### Density of IrRu (WC type) as a function of biaxial strain in the (0001) plane

The aim is to establish the biaxial strain in the (0001) plane for which the density of IrRu (WC type) lies within 0.050 g/cm³ of 18.077 g/cm³. To this end, runs at several settings were made with PBE in SIESTA 5.4.2. It should be understood that results can be obtained solely at -3.6, -2.4, -1.2 and 0 %.

A first calculation at 0 % yields 17.192 g/cm³. The next run uses -1.2 % and gives 17.480 g/cm³. This setting was chosen because the value so far was too low, and stretching a crystal usually lowers its density. Drawing a straight line through the two most recent results, one expects the target at roughly -3.7 %. At -3.6 %, the nearest setting to this, the value is 18.101 g/cm³. The result is thus close enough to the target, and the search is complete after three runs.

A complete list of the runs, arranged in the order in which they were made, is given below.

| strain (%) | density (g/cm³) |
|---|---|
| 0 | 17.192 |
| -1.2 | 17.480 |
| -3.6 | 18.101 |